# Identifying a crystal with the required density among crystals that contain copper

Among 12 crystals that contain copper, which one has a density of 5.964 g/cm³, to within 0.200 g/cm³? Candidates are calculated one after the other with PBE in VASP. The table below gives the known mean atomic mass of every candidate.

\begin{tabular}{lrr}
\hline
candidate & structure & mean atomic mass (u) \\
\hline
Al4NiCu2Pt & Pmmm & 61 \\
CoCuSbP & P3m1 & 69 \\
LiCuBr2 & P4/mmm & 58 \\
LiCuSn2 & P-3m1 & 77 \\
Cu3PS4 & Pmn2\_1 & 44 \\
ZnCuSi & P-62m & 52 \\
Cu5Ru2 & R-3m & 74 \\
TiCoCuRu & P4mm & 68 \\
Cu2AgAu2PdSn2 & Pm & 122 \\
Mg3Cu3As4 & P-43m & 56 \\
Al4CuAg & P4/mmm & 47 \\
ZnCuH3 & cubic perovskite & 26 \\
\hline
\end{tabular}

The selection of candidates is guided by earlier results for crystals that contain copper, in which a higher mean atomic mass mostly goes with a higher density.

For Cu3PS4, the first crystal considered, the calculation gives 4.123 g/cm³.

As the result is too low, a candidate with a higher mean atomic mass is taken next. For Al4NiCu2Pt (61 u), the calculation gives 7.570 g/cm³.

Fitting a straight line to the last two points gives a mean atomic mass of roughly 53 u for the target. Among the candidates left, ZnCuSi, with 52 u, is closest. Its result is 5.954 g/cm³.

This crystal is therefore the one sought, and the search ends after three runs.